This section determines, by calculation with PBE in GPAW, the share of As replaced by C that gives Al4As3P (Amm2) a maximum gap near the Fermi level of 1.182 eV to within 0.010 eV. Structural relaxation preceded the calculations and was carried out with PBEsol. At settings other than 0, 5.56, 8.33 and 16.67 %, no runs could be done.

The search begins at 0 %, where the result is 1.300 eV. The first run was made at one end of the available range of settings, and its value was too high. Only settings on one side therefore remain, and the next run, at 5.56 %, gives 1.176 eV. This lies within the tolerance, and the search ends after two runs. Between the runs, exactly 1.182 eV is reached at an interpolated setting of about 5.29 %.